This search looks for a crystal with a net spin moment per atom of 1.223 μB, within 0.050 μB, among 11 crystals of space group Fm-3m. Each candidate is calculated separately with PBEsol as implemented in GPAW. The crystal structures had been relaxed beforehand with PBE.

The candidates and their density of states near the Fermi level, known from earlier calculations, are as follows.

```
candidate  DOS within 0.2 eV of the Fermi level (states/eV per atom)
Ba2CaOsO6                                                        0.5
TaRuPb2O6                                                        0.4
Ba2RuSnO6                                                        0.5
Ba2TiRuO6                                                        0.3
Ni3Pd                                                            1.7
Sr2MgReO6                                                        0.4
HfCrF6                                                           0.5
Cd2CoTeO6                                                        0.6
Fe3Sn                                                            0.9
Fe3Si                                                            0.8
Ba2TaRuO6                                                        0.4
```

The selection relies on a trend seen in earlier results for crystals of space group Fm-3m: a higher density of states near the Fermi level mostly accompanies a larger net spin moment per atom.

Starting with Ba2TiRuO6, the calculated net spin moment per atom is 0.182 μB. Since the value falls short of the target, the search moves to a higher density of states near the Fermi level and takes Fe3Sn (0.9 states/eV per atom). Its result is 1.642 μB. A linear estimate from the last two results puts the target near a density of states near the Fermi level of 0.7 states/eV per atom. The nearest remaining candidate is Cd2CoTeO6 (0.6 states/eV per atom), which yields 0.322 μB. From the last two results, a linear estimate locates the target at a density of states near the Fermi level of about 0.8 states/eV per atom. Fe3Si, at 0.8 states/eV per atom, is the closest candidate left and gives 1.240 μB. This meets the target within the tolerance, and the crystal sought is thus identified.